### Crystals that contain antimony screened by formation energy

Target: a formation energy of 0.1993 eV/atom ± 0.0300 eV/atom. Candidates: 13 crystals that contain antimony. Method: PBEsol, GPAW 26.7.0, one candidate per run.

For each candidate the mean atomic mass is known in advance. The table gives these values.

```
candidate    structure  mean atomic mass (u)
In4B2Sb3As3         C2                  89.2
Al5SbAsP3           Pm                  42.5
ReSb4              P-1                 134.7
InAgSb2          P-6m2                 116.6
Sr2NbSbTe6       P-3m1                 115.6
MnPtSb           P-43m                 123.9
Mn2CdPtSb2          Cm                 110.1
CuAgSb2S4       Pmn2_1                  67.9
Al6Sb2As3P          Cm                  55.1
CaZn2SbN          Pmmm                  61.3
AlRuSb2O6         C2/m                  46.8
AlIn5Sb6            Cm                 111.0
K4AgAuSb2         C2/m                  88.1
```

Earlier work on crystals that contain antimony shows that a higher mean atomic mass is mostly found together with a higher formation energy, and this is used to direct the search. Mn2CdPtSb2 is calculated first, giving a formation energy of 0.1454 eV/atom. The result falls short of the target. The next candidate therefore has a higher mean atomic mass: Sr2NbSbTe6 (115.6 u), which gives -0.5545 eV/atom. Deviation from the rule for Sr2NbSbTe6: result further from target. The mean atomic mass is not all that counts. Search continued. Since the value lies below the target, ReSb4 is chosen for its higher mean atomic mass of 134.7 u. Its result is 0.1965 eV/atom. The crystal sought has thus been found, and the search is complete.